**Search for a wanted band gap among crystals that contain germanium**

The goal is a band gap of 1.135 eV, within 0.200 eV, and the candidates are 10 crystals that contain germanium. Calculations with PBE0 in VASP are done for one candidate at a time. The structures used here come from an earlier relaxation with PBE. Each candidate's mean atomic mass is already available and is shown in the table below.

| candidate | structure | mean atomic mass (u) |
|---|---|---|
| Si3Ge | Cm | 39.22 |
| Hf2GeSnO8 | Cmm2 | 56.36 |
| Si3Ge5 | P-43m | 55.93 |
| ZrHf2GeO8 | C222 | 54.07 |
| SiGe3 | P-4m2 | 61.49 |
| SiGeO4 | C2 | 27.45 |
| Li2Sc2SiGe3O12 | P1 | 27.09 |
| NaInGeS4 | P6_3 | 48.38 |
| TiGe2SnO6 | P4/mmm | 40.78 |
| Ba3Sr3Ge2S2 | P-4m2 | 88.42 |

Among crystals that contain germanium, a higher mean atomic mass has mostly gone together with a smaller band gap in earlier results, and the search uses this to choose the next candidate.

We start with Hf2GeSnO8, which gives 4.740 eV. This is too high, so the next candidate has a higher mean atomic mass: Ba3Sr3Ge2S2, whose mean atomic mass is 88.42 u. It gives 0.567 eV. That is too low. A candidate with a lower mean atomic mass is needed, so SiGe3 (61.49 u) comes next and gives 1.458 eV. After three runs, the search ends without a match. The results so far, together with the rule that guided the search, place the wanted crystal at a mean atomic mass between 61.49 u and 88.42 u. None of the remaining candidates falls in that range. The closest result was that of SiGe3, at 1.458 eV.